The task is to find an ionisation energy of 8.109 eV, within 0.100 eV, among 9 films that contain silicon. Candidates are calculated one at a time using HSE06 in the unnamed plane-wave code. All crystals entered the calculations in structures previously relaxed with r2SCAN. Earlier calculations already provide the band gap for every candidate, listed here.

```
candidate         crystal structure             film  band gap (eV)
Zr2TaSiC4(11-20)               P3m1            6.8 Å           0.44
ThHfSi2O8(100)                I-4m2            6.9 Å           5.61
BaSrSi4(110)                 C222_1           20.0 Å           0.28
MgGa2SiN4(100)                I-42m            4.5 Å           0.30
CuSiAsS(11-20)                  R3m            7.5 Å           1.25
Cu2SiTe3(100)                  Imm2            4.2 Å           1.51
Si5C3(11-20)                   P3m1            6.3 Å           0.18
Si2GeSn(11-20)                  R3m  8.3 Å, H-capped           1.81
Si6GeC(11-20)                   R3m            3.7 Å           1.07
```

In earlier results for films that contain silicon, the band gap and the ionisation energy mostly rose together, with a larger band gap matching a higher ionisation energy. This informs which candidate comes next.

The calculation for CuSiAsS(11-20), the first candidate, yields an ionisation energy of 5.789 eV. To raise the value, the next candidate has a larger band gap. This is ThHfSi2O8(100) at 5.61 eV, giving 8.098 eV. With this, the crystal that was looked for is found.